Finding the biaxial strain in the (110) plane at which Co2NiSi6 (I4/mmm) reaches a target mean nearest-neighbour distance

We determine at what biaxial strain in the (110) plane the mean nearest-neighbour distance of Co2NiSi6 (I4/mmm) comes to 2.3229 Å within a tolerance of 0.0007 Å. The calculations are carried out with PBE in VASP 6.6.1. The setup permits computations at -0.8, 0, +0.8 and +1.6 %, and no further settings are included in the series.

The first run, at 0 %, gives 2.3129 Å.

As the current result is too low and stretching a crystal usually moves its atoms apart, the search continues on the side this indicates, with +1.6 %. That run gives 2.3234 Å. With this value inside the tolerance, the search is complete after two runs.